Calculations with PBE+D3(BJ) in VASP determine at which biaxial strain in the (0001) plane the in-plane stress of TiPb2S6 (P-3m1) reaches 1.0 GPa within 0.2 GPa. Runs exist for -1.5, -0.75, +0.75 and +1.5 % and for no other setting.

The calculation at -0.75 % comes first and gives -0.9 GPa.
+0.75 % is chosen next because the value is too low and more stretching needs more tensile stress. It gives 0.9 GPa.
The result matches the target of 1.0 GPa within tolerance, and no further runs are needed.